Using EAM in LAMMPS, we calculate the longitudinal speed of sound of 9 crystals that contain nickel one at a time until we find one at 4.903 km/s, within 0.030 km/s. The following table lists the mean atomic mass of each candidate, known before the search.

| candidate | mean atomic mass (u) |
|---|---|
| FeNiPt2 (Pmmm) | 126.2 |
| Fe2Ni4PdPt (Pmm2) | 81.0 |
| Fe6CoNi (P4/mmm) | 56.6 |
| Fe2CoNi (P4mm) | 57.3 |
| Co3Ni3Pd2 (Pm) | 70.7 |
| Ni2AgAu (Pmm2) | 105.6 |
| Fe2Ni4CuPt (P2/m) | 75.6 |
| NiAg2 (Immm) | 91.5 |
| Ni3Pd (Cmmm) | 70.6 |

Earlier results for crystals that contain nickel show that those with a higher mean atomic mass mostly have a lower longitudinal speed of sound. We use this to guide the choice of candidates. The first candidate is FeNiPt2, and its longitudinal speed of sound comes out as 4.161 km/s. Too low. We therefore moved to a lower mean atomic mass and took NiAg2, with 91.5 u. It yields 4.153 km/s. This is a step away from the target. NiAg2 does not follow the rule of thumb, so the mean atomic mass cannot be the whole story. Since the value is too low, we picked Fe2CoNi, which has a lower mean atomic mass of 57.3 u. The result is 4.912 km/s. The result lies close enough to 4.903 km/s, which makes this crystal the one we wanted. The search ended after three runs.